We ask at which pressure the density of YFeNi4Se8 (F-43m) reaches 6.123 g/cm³, within 0.020 g/cm³, and answer with PBE calculations in GPAW 26.7.0. Runs are available at 0, 1.5, 3, 4.5 and 6 GPa and at no other setting.

Our first run uses 0 GPa and returns 5.782 g/cm³.

It is known that pressure raises the density. As the present result is too low, the search continues with 3 GPa and finds 6.018 g/cm³.

Drawing a straight line through the last two results places the target near 4.3 GPa. We take 4.5 GPa, the nearest setting we can use, and obtain 6.133 g/cm³.

With this the search reaches 6.123 g/cm³ within the tolerance and stops.